At what biaxial strain in the (001) plane does the volume per atom of Cd2TeS (P-4m2) reach 29.6 Å³, within 0.1 Å³? Calculations with Stillinger-Weber in LAMMPS 22 Jul 2025 answer this. The choice of setting is limited to -0.75, 0, +0.75 and +1.5 %.

The first setting tried is 0 %. It yields 29.1 Å³. The result is too low, and stretching a crystal usually gives it more volume. So +0.75 % is the next setting. It yields 29.4 Å³. A straight line through the last two runs reaches the target near +1.25 %. The nearest available setting is +1.5 %, which gives 29.6 Å³. This is within the tolerance. The search ends.